The task is to find which of 10 films that contain selenium has an electron affinity of 4.04 eV, within 0.04 eV. We calculate the electron affinity one candidate at a time with WC in Quantum ESPRESSO 7.5. We relax all structures with PBEsol before these calculations. Earlier calculations give the band gap of each candidate, as listed below.

| candidate | crystal structure | film | band gap (eV) |
|---|---|---|---|
| Pb2SeS(11-20) | R-3m | 8.5 Å | 1.138 |
| Pb2TeSe(010) | – | 8 Å, Se at the surface | 0.490 |
| CdSe(11-20) | wurtzite | 8.6 Å | 1.527 |
| Zn4TeSe2S(11-20) | P3m1 | 10.0 Å | 1.649 |
| Hg5Se4S(11-20) | R3m | 6.5 Å | 0.676 |
| Y3P3Se2O10(100) | – | 10 Å, Se at the surface | 1.887 |
| Pb3Se2C3O7(010) | – | 8 Å, Se at the surface | 1.728 |
| Zn3Te2Se(10-10) | – | 11 Å, Se at the surface | 1.500 |
| Ge2SnSe2S(11-20) | P3m1 | 7.9 Å | 0.801 |
| MgZn3CdSe5(11-20) | R3m | 8.2 Å | 1.924 |

Earlier results show a trend within films that contain selenium. A larger band gap mostly comes with a smaller electron affinity, which points to the next candidate.

The first candidate is Hg5Se4S(11-20), with an electron affinity of 4.62 eV. Too high. The next choice is Pb2SeS(11-20), with a larger band gap of 1.138 eV, and it returns 3.49 eV. A linear estimate places the target at about 0.913 eV in band gap, so we run Ge2SnSe2S(11-20), whose band gap of 0.801 eV is nearest. The result is 4.02 eV. This crystal meets the target of 4.04 eV, so the search ends after three runs.